The task is to find the shear strain between [1-100] and [11-20] at which HfSeS (P3m1) has a minimum direct gap of 1.096 eV, to within 0.020 eV. The calculations use LDA in FLEUR MaX-R8.1. Before the calculations, each structure was relaxed using PBE+D3(BJ). The calculations can be set up for the following settings and no others: 0, +1.5, +3 and +4.5 %.

At 0 %, the first calculation yields 1.424 eV. The first result, taken at an end of the range, was too high. This leaves only one direction open. Running with +1.5 % gives 1.314 eV. Fitting a straight line to the last two results puts the target near +4.5 %. The run at +4.5 %, the nearest setting, gives 1.085 eV. This meets the target of 1.096 eV within the tolerance, and the search stops.

The following table summarizes every run in the order in which it was performed.

```
strain (%)  minimum direct gap (eV)
0                             1.424
1.5                           1.314
4.5                           1.085
```